The aim is to find the biaxial strain in the (100) plane that brings the volume per atom of HfIrRu2O8 (Pmmm) to 11.73 Å³, within 0.03 Å³. This is done by a sequence of calculations with MACE-MPA-0 in MACE. The settings open to calculation are restricted to 0, +1.5, +3 and +4.5 %.

A first calculation is made at +3 %, giving 11.92 Å³.
Because the current result is too high and stretching a crystal usually gives it more volume, the search proceeds to 0 %. The value found there is 11.54 Å³.
From a straight line through the two most recent results, the target is expected at about +1.5 %. At +1.5 %, the closest setting available, 11.73 Å³ is obtained.
This value lies within the tolerance of the target, so the search is concluded after three runs.